Among 9 crystals of three elements, one was sought whose minimum direct gap came to 2.11 eV, to within 0.10 eV. The candidates were calculated one by one with rev-vdW-DF2, using Quantum ESPRESSO 7.5. The values of the mean atomic mass, known in advance for each candidate, are collected below.

| candidate | structure | mean atomic mass (u) |
|---|---|---|
| Al3B5P8 | Pmm2 | 23.9 |
| ScBN2 | Pmm2 | 20.9 |
| Pb3Te2Se | P-3m1 | 159.3 |
| WMo3S8 | P-6m2 | 60.7 |
| ZnSn2O3 | P4mm | 58.5 |
| ZnPtO2 | P4/nmm | 73.1 |
| AlSbO3 | P4mm | 39.3 |
| MgB2H8 | P-3m1 | 4.9 |
| MgGa2H8 | P-3m1 | 15.6 |

The selection was guided by earlier results for crystals of three elements, in which the minimum direct gap was mostly smaller where the mean atomic mass was higher.

The search began with Pb3Te2Se, which gave 0.67 eV. Too low a value led to WMo3S8, whose mean atomic mass of 60.7 u was lower. The calculation gave 1.53 eV. The result fell short of the target, and a candidate with a lower mean atomic mass was chosen, AlSbO3 at 39.3 u. This gave 2.04 eV. The crystal examined last was accordingly the one being looked for.